The thickness of a film with (11-20) faces at which Mg2PBr (R3m) attains a prescribed band gap

The question is at which thickness of a film with (11-20) faces the band gap of Mg2PBr (R3m) reaches 1.802 eV, within 0.050 eV. It is answered by calculations with PBE in GPAW 26.7.0. At settings other than 4.2, 8.5, 12.7 and 16.9 Å, no runs could be done.

The calculation at 12.7 Å serves as a starting point and gives 1.010 eV.

This value is too low. Since a single run does not indicate in which direction to proceed, a second run is made at 16.9 Å. It gives 0.862 eV.

The change moved the result away from the target, so the setting is taken to the other side, to 8.5 Å. This gives 1.204 eV.

Since the result moved toward the target without reaching it, the next run is made further on, at 4.2 Å. It yields 1.823 eV.

Since this value satisfies the tolerance, the search terminates after four runs.